The task is to find, among 15 films with (10-10) faces that contain tin, one with a work function of 3.90 eV ± 0.06 eV. Candidates are calculated one by one with PBEsol in the unnamed code.

The table below gives the mean nearest-neighbour distance of each candidate, taken from earlier calculations.

| candidate | crystal structure | film | mean nearest-neighbour distance (Å) |
|---|---|---|---|
| Ge3Sn3F2(10-10) | – | 11 Å, H-capped, F at the surface | 2.203 |
| ZrHfSn(10-10) | P-62m | 20.0 Å | 2.887 |
| AlCu3Sn2(10-10) | – | 11 Å, Al at the surface | 2.521 |
| AuSn(10-10) | NiAs type | 18.8 Å | 2.795 |
| Sn3Te2S(10-10) | P-3m1 | 11.2 Å | 2.885 |
| CuSn(10-10) | – | 11 Å, Sn at the surface | 2.560 |
| Si3Ge6SnPb2(10-10) | P31m | 12.4 Å | 2.488 |
| CuAuSn2(10-10) | P-3m1 | 14.7 Å | 2.640 |
| GeSn2C(10-10) | P6_3mc | 10.1 Å | 2.308 |
| CoCuSn2(10-10) | P-3m1 | 3.4 Å | 2.503 |
| CuAu5Sn6(10-10) | P-3m1 | 7.5 Å | 2.710 |
| CoCu2Au3Sn6(10-10) | P-3m1 | 3.6 Å | 2.624 |
| Ge3Sn3Br2(10-10) | – | 11 Å, H-capped, Br at the surface | 2.489 |
| TiCu3Sn2(10-10) | – | 11 Å, Ti at the surface | 2.508 |
| PdPt2Sn6(10-10) | P-3m1 | 15.7 Å | 2.735 |

For films with (10-10) faces that contain tin, earlier results link mean nearest-neighbour distance and work function. A larger mean nearest-neighbour distance usually comes with a smaller work function. The next candidate is chosen on this basis.

The first candidate is CuSn(10-10). Its work function comes out at 4.39 eV. The result is above the target, so a crystal with a larger mean nearest-neighbour distance comes next. This is PdPt2Sn6(10-10), with 2.735 Å. Its result is 4.41 eV. PdPt2Sn6(10-10) moved the result the wrong way despite its mean nearest-neighbour distance. The mean nearest-neighbour distance does not decide everything. The search continues. We are above the target, so a crystal with a larger mean nearest-neighbour distance comes next. For Sn3Te2S(10-10), with 2.885 Å, the value is 4.35 eV. The value is too high. So the next pick is ZrHfSn(10-10), whose mean nearest-neighbour distance is larger, at 2.887 Å. It gives 3.92 eV. This is the crystal sought. The search took four runs.